# Target mean nearest-neighbour distance of ZrTi4N5 (I4/m): determination of the required strain along [100] under uniaxial stress

At which strain along [100] under uniaxial stress does the mean nearest-neighbour distance of ZrTi4N5 (I4/m) come to 2.090 Å, within 0.001 Å? This is answered by PBE calculations carried out in CP2K. Only -2.4, -1.2, 0, +1.2 and +2.4 % are supported as settings for new runs.

The first run, at −1.2 %, gives 2.097 Å. It is known that stretching a crystal usually moves its atoms apart. With the current value too high, −2.4 % was therefore chosen next, and 2.090 Å was obtained. Since the target is reached within the tolerance, the search is complete.